Which of 11 crystals of two elements reaches an effective hole mass of 1.94 mₑ? A deviation of up to 0.07 mₑ is accepted. The candidates are calculated one after the other, using r2SCAN in the unnamed plane-wave code.

For each candidate, the minimum direct gap was calculated earlier. The table below collects these values.

| candidate | structure | minimum direct gap (eV) |
|---|---|---|
| RuAs2 | Pnnm | 0.9 |
| PbSe | rock salt | 0.7 |
| ZrO2 | rutile | 4.1 |
| ZnSe | P6_3mc | 1.9 |
| Ga4C3 | R-3m | 1.5 |
| Be3P2 | Ia-3 | 1.2 |
| CsF | rock salt | 6.2 |
| GeO2 | P4_12_12 | 4.2 |
| Li2Se | antifluorite | 4.1 |
| CuI | zinc blende | 1.7 |
| ThO2 | fluorite | 5.0 |

Among crystals of two elements, a larger minimum direct gap mostly goes with a larger effective hole mass. Earlier results show this. The search uses it as a guide. Ga4C3 is calculated first. It gives 0.36 mₑ. The value lies below the target. So the next candidate should have a larger minimum direct gap. ThO2 is chosen, at 5.0 eV. Its result is 1.23 mₑ. Since the value is too low, CsF follows. Its minimum direct gap of 6.2 eV is larger. The calculation gives 1.97 mₑ. Its value meets the target of 1.94 mₑ within the tolerance. The search stops with this crystal.